### Finding the strain along [010] under uniaxial stress that gives Ni3B (Pnma) a chosen volume per atom

The task: find the strain along [010] under uniaxial stress at which Ni3B (Pnma) has a volume per atom of 9.10 Å³, within 0.01 Å³. We calculate with r2SCAN in VASP 6.6.1. We treat the settings as a discrete list: -2.4, -1.2, 0, +1.2 and +2.4 %. A run at any value outside this list is not possible.

The first run, at +1.2 %, gives 9.20 Å³. The value so far is too high. Since stretching a crystal usually gives it more volume, we move to 0 %, which gives 9.16 Å³. The value approaches the target but does not reach it. At -1.2 %, further along, we get 9.13 Å³. If we draw a straight line through the last two results, it hits the target near -2.4 %. At -2.4 %, the nearest setting, we obtain 9.10 Å³. This result meets the target within the tolerance, and the search ends.